We look for the share of Al replaced by Ga at which Al4SbAs3 (Pmm2) has a band gap of 0.69 eV, within 0.02 eV, and run PBEsol calculations in VASP to find it. The data set contains runs at 0, 25, 50, 75 and 100 % only.

Starting at 50 %, the calculation gives 0.40 eV. That is too low, and one run does not show which way to go, so a second run follows at 100 %. It gives 0.00 eV. The last two runs, joined by a straight line, point to about 14 %. The closest available setting, 25 %, gives 0.68 eV. The result is close enough to the target, and no further run is needed.